The task is to find the biaxial strain in the (10-10) plane that gives AlAgO2 (R-3m) a band gap of 1.85 eV within 0.02 eV. Each run is an r2SCAN+D4 calculation in the unnamed code. Calculations can only be done at 0, +0.8, +1.6 and +2.4 %.

The first run is at +2.4 % and gives 1.61 eV.

The first result, taken at the outermost setting, was under the target. The search can only move one way from there, so +1.6 % followed, giving 1.70 eV.

A linear estimate from the last two points puts the target near +0.27 %. The closest setting that can be run is 0 %, and it gives 1.89 eV.

The target is bracketed by 0 % and +1.6 %. A run at +0.8 %, in between, gives 1.79 eV.

The target of 1.85 eV lies between the results for the neighbouring settings 0 % and +0.8 %, but neither is within the tolerance. The closer one is 0 %, at 1.89 eV. A straight line between the two results reaches the target at about +0.32 %.